Searching crystals that contain bromine for a target volume per atom

The goal is a crystal with a volume per atom of 20.57 Å³, within 0.60 Å³. The candidates are 11 crystals that contain bromine. We compute them one after another with vdW-DF-C09 in SIESTA 5.4.2.

Each candidate is listed with its known mean atomic mass.

```
candidate            mean atomic mass (u)
Cs3SnPb2Br9 (P-3m1)                110.07
SrBr2 (rutile)                      82.48
NiBr2 (R-3m)                        72.83
AgBr (rock salt)                    93.89
CrBr2 (rutile)                      70.60
Cu2BrCl (P3m1)                      60.61
SrBrF (P4/nmm)                      62.17
LiSbBr4 (R-3m)                      74.72
Ag2AuBr3 (Cmcm)                    108.74
Cs2BrF (P4/mbm)                     91.18
LiLaBr4 (R-3m)                      77.58
```

The choice of candidates follows a trend in earlier results for crystals that contain bromine. There, a higher mean atomic mass mostly comes with a larger volume per atom.

1. LiLaBr4 is calculated first. The result is 26.99 Å³.
2. The result is too high. We therefore pick a crystal with a lower mean atomic mass: Cu2BrCl, at 60.61 u. It gives 20.85 Å³.

The search is complete after two runs, as this crystal meets the target within the tolerance.